The search is for a crystal among 8 crystals of space group Pm-3m that contain selenium whose formation energy is −1.801 eV/atom, within 0.060 eV/atom. Candidates are calculated one at a time with PBE in CP2K. The volume per atom of every candidate is known from previous calculations and is collected in the following table.

| candidate | volume per atom (Å³) |
|---|---|
| Sr4TeSe3 | 33.315 |
| Ca4Te3Se | 31.236 |
| Pb4SeS3 | 27.903 |
| Sr4Te3Se | 36.312 |
| Ge4Te3Se | 26.301 |
| Pb4Se3S | 29.765 |
| Sn4Te3Se | 32.145 |
| Sn4TeSe3 | 29.456 |

Previous results for crystals of space group Pm-3m that contain selenium show volume per atom and formation energy mostly moving in opposite directions, those with a larger volume per atom having a lower formation energy. This guides the selection.

For Sn4Te3Se, the first candidate, the calculated formation energy is −0.301 eV/atom. The result is too high. The next candidate therefore has a larger volume per atom: Sr4Te3Se, at 36.312 Å³, which gives −1.828 eV/atom. Sr4Te3Se meets the target with −1.828 eV/atom, after two runs.